# Searching crystals of space group Imm2 for a crystal of given mean nearest-neighbour distance

I looked for a crystal among 10 crystals of space group Imm2 whose mean nearest-neighbour distance is 1.91 Å to within 0.03 Å, computing one at a time with PET-OMat-S+D3(BJ) in UPET. For all candidates the mean atomic mass is known already:

| candidate | mean atomic mass (u) |
|---|---|
| Al5AsP4 | 33.4 |
| W3MoSe8 | 106.6 |
| ZnCd2Te2S | 96.2 |
| Ga4PN3 | 44.0 |
| CsRbIn2BrCl5 | 70.5 |
| AlB3P4 | 22.9 |
| AuSi2P3 | 57.7 |
| Zn5Te2SeS2 | 72.5 |
| Mg5TeSeS3 | 42.4 |
| In5AsP4 | 77.3 |

The choice uses a trend from earlier results for crystals of space group Imm2: where the mean atomic mass is higher, the mean nearest-neighbour distance is mostly larger too.

First candidate Ga4PN3, result 1.97 Å.

Above the target. A lower mean atomic mass is tried with Mg5TeSeS3 (42.4 u), which gives 2.50 Å.

The result of Mg5TeSeS3 moved away from the target, so the mean atomic mass is only part of the picture. Since the value is too high, the next candidate is AlB3P4, whose mean atomic mass is lower (22.9 u). Result: 1.91 Å.

So this one matches 1.91 Å, and the search ends here.